At what pressure does the lattice parameter a of Ga3B3AsN5 (P3m1) reach 2.796 Å, to within 0.001 Å? We answer this with calculations using r2SCAN+rVV10 in VASP 6.6.1. We can carry out runs at 0, 0.5, 1 and 2 GPa and at no other settings.

At 0 GPa, the starting point, the result is 2.807 Å. So far the value is too high. Physics gives a clear hint here: pressure usually shortens the lattice parameters. Following that hint, we move to 0.5 GPa and obtain 2.804 Å. Drawing a straight line through the last two results, we expect the target at roughly 1.83 GPa. We run at 2 GPa, the closest available setting, and obtain 2.796 Å. That is close enough to the target of 2.796 Å, so we stop.